The aim is to find the biaxial strain in the (10-10) plane at which the maximum zone-centre phonon frequency without LO shift of AlGaSbAs (R3m) reaches 308.72 cm⁻¹, to within 0.90 cm⁻¹. Calculations with PBE in CP2K are used for this. The choice of setting is confined to -2, -1, 0, +1 and +2 %.

The search starts at -1 %, which gives 319.74 cm⁻¹. The value is too high. With only one run the direction is unknown, so a second run follows at +1 %, giving 310.49 cm⁻¹. Moving on in the same direction to +2 % gives 308.15 cm⁻¹. That is close enough to 308.72 cm⁻¹, and the search finishes here. Interpolation between the runs puts exactly 308.72 cm⁻¹ at about +1.76 %.

The complete set of runs, listed in the order performed, is as follows.

| strain (%) | max. phonon at Γ, no LO shift (cm⁻¹) |
|---|---|
| -1 | 319.74 |
| 1 | 310.49 |
| 2 | 308.15 |